**Dependence of the volume per atom of ZnCdSeS (R3m) on biaxial strain in the (0001) plane**

The target is a volume per atom of 23.27 Å³ ± 0.03 Å³ for ZnCdSeS (R3m). The biaxial strain in the (0001) plane is varied, and each setting is evaluated with PBEsol in the unnamed code. No settings other than -1, -0.5, 0, +0.5 and +1 % are accessible in the calculations.

At +0.5 %, the first calculation yielded 23.57 Å³.

As the result is too high and stretching a crystal usually gives it more volume, the search was moved accordingly. With 0 %, 23.42 Å³ was obtained.

A linear estimate from the last two results places the target near -0.50 %. The closest available setting is -0.5 %, which gave 23.27 Å³.

This lies within the tolerance, and the search was completed.